### Setting the distance to the site's neighbours of Cd2Sn2Sb3P (C2) by varying the share of Cd replaced by Bi

The share of Cd replaced by Bi at which the distance to the site's neighbours of Cd2Sn2Sb3P (C2) reaches 2.99 Å, within 0.01 Å, is sought by calculations with PBEsol in the unnamed plane-wave code. No settings other than 0, 8.33, 12.5 and 25 % were considered in the runs.

At 0 %, the first run yields 2.74 Å.

The first run was made at the extreme setting and gave a value that is too low, so only settings on one side remain. The next run, at 8.33 %, gives 2.96 Å.

The last step went the right way but not far enough, so 12.5 %, further on, is tried next. It gives 2.97 Å.

A straight line through the last two runs reaches the target at about 20.8 %. The nearest available setting, 25 %, gives 3.00 Å.

This result lies within the tolerance, so no further runs are made.